We search for the pressure that brings the lattice parameter c of PH20C20S12O4F6 (P-1) to 15.837 Å ± 0.010 Å, using rVV10 in the unnamed plane-wave code. No settings other than 0, 1.5, 3 and 6 GPa can be run.

The first run, at 6 GPa, gives 15.688 Å. The search moves to 1.5 GPa, because the value is too low and pressure usually shortens the lattice parameters. The result there is 15.891 Å. A straight line through the last two results puts the target near 2.7 GPa. We run the nearest available setting, 3 GPa, and get 15.838 Å. With the result this close to 15.837 Å, within the tolerance, no further runs are needed. The search took three runs.